For GaAlP2 (R3m), which pressure gives a lattice parameter c of 18.5479 Å within 0.0200 Å? Calculations with revPBE+D3(BJ) in CP2K 2026.2 decide. Runs can be made only at 0, 1.5, 3 and 6 GPa.

Starting at 0 GPa: 18.7384 Å. Result so far: too high. Known relation: pressure usually shortens the lattice parameters. Next setting accordingly: 1.5 GPa. Value: 18.6373 Å. Estimate (straight line, last two runs): 2.8 GPa. Available setting closest to it: 3 GPa, with 18.5437 Å. This is within the tolerance, and the search ends.